We have 12 crystals that contain molybdenum and want the one whose formation energy is -1.3222 eV/atom, give or take 0.0400 eV/atom. Each candidate is calculated separately with rVV10 in the unnamed code.

The mean nearest-neighbour distance of every candidate is available from previous calculations, listed below.

| candidate | structure | mean nearest-neighbour distance (Å) |
|---|---|---|
| TiMo3S8 | P-6m2 | 2.4392 |
| Mo4Te3Se4S | Pm | 2.5828 |
| CrMo3O12 | Pm | 1.7470 |
| Mo2SeS3 | P3m1 | 2.4730 |
| MoSe2 | P6_3/mmc | 2.5692 |
| NbW2MoSe8 | Pmm2 | 2.5821 |
| WMoSeS3 | Pm | 2.4583 |
| Mo2Te3Se | P3m1 | 2.7045 |
| NbMoTeSe3 | P3m1 | 2.6399 |
| WMoSe3S | P3m1 | 2.5290 |
| NbWMo2S8 | P-6m2 | 2.4534 |
| TaMoTe3S | P3m1 | 2.7022 |

What helps in picking candidates is that, for crystals that contain molybdenum, earlier results mostly pair a larger mean nearest-neighbour distance with a higher formation energy.

First up is WMoSe3S, with a formation energy of -0.6148 eV/atom. We are above the target, so I chose CrMo3O12, which has a smaller mean nearest-neighbour distance (1.7470 Å). The calculation gives -1.9787 eV/atom. The result is below the target, so I moved to a crystal with a larger mean nearest-neighbour distance, namely NbWMo2S8 (2.4534 Å). That gives -0.9900 eV/atom. The result is above the target, so I moved to a crystal with a smaller mean nearest-neighbour distance, namely TiMo3S8 (2.4392 Å). That gives -1.0403 eV/atom. So the search ends without a hit. Going by the results so far and the rule that guided the search, the crystal we want should have a mean nearest-neighbour distance between 1.7470 Å and 2.4392 Å, but none of the candidates left untried falls in that window. The closest we got was TiMo3S8's, at -1.0403 eV/atom, after four runs.